Screening crystals that contain cadmium by volume per atom

We want a crystal with a volume per atom of 23.7 Å³, to within 0.6 Å³, from a list of 11 crystals that contain cadmium. The calculations, with PBE in the unnamed plane-wave code, go one candidate at a time. Each candidate comes with a known mean atomic mass, as listed here.

| candidate | mean atomic mass (u) |
|---|---|
| Mg5CdS6 (P-3m1) | 36 |
| Cd2HgSe3 (P6_3mc) | 110 |
| ZnCd2S3 (P4mm) | 64 |
| Cd3I2 (P-3m1) | 118 |
| MgCdS4 (P6/mmm) | 44 |
| Be2CdTe3 (Cmc2_1) | 86 |
| Mg3CdS4 (I4/mmm) | 39 |
| Zn3CdO (Cmmm) | 65 |
| ZnCd5S6 (P3m1) | 68 |
| Nb3CdB (Pm-3m) | 80 |
| Cs2Cd (antifluorite) | 126 |

Earlier results for crystals that contain cadmium show that those with a higher mean atomic mass mostly have a larger volume per atom as well. This trend guides the choice among the candidates.

The calculation for Cd3I2, the first candidate, gives 34.4 Å³. The last result lies above the target, which calls for a lower mean atomic mass. The candidate Be2CdTe3, at 86 u, yields 26.4 Å³. Following a straight line through the latest pair of results gives a mean atomic mass of about 75 u. At 80 u, Nb3CdB is the closest candidate left, and it gives 23.8 Å³. The value now falls within the accepted range around the target, so this is the crystal the search was after.